The task is to find the pressure at which the lattice thermal conductivity at 300 K of BN (zinc blende) reaches 936.4 W/(m K), within 10.0 W/(m K). Calculations with PBEsol in Quantum ESPRESSO answer this. Calculations are available only at 0, 4, 8 and 16 GPa.

The starting point is 0 GPa. There the value is 889.9 W/(m K). A value that is too low came from the first run. That run used a setting at the end of the range. The remaining candidates all lie on one side. 4 GPa comes next. The result is 941.9 W/(m K).

The target of 936.4 W/(m K) is reached within the tolerance. The search ends after two runs. By interpolation, the setting for exactly 936.4 W/(m K) is about 3.58 GPa.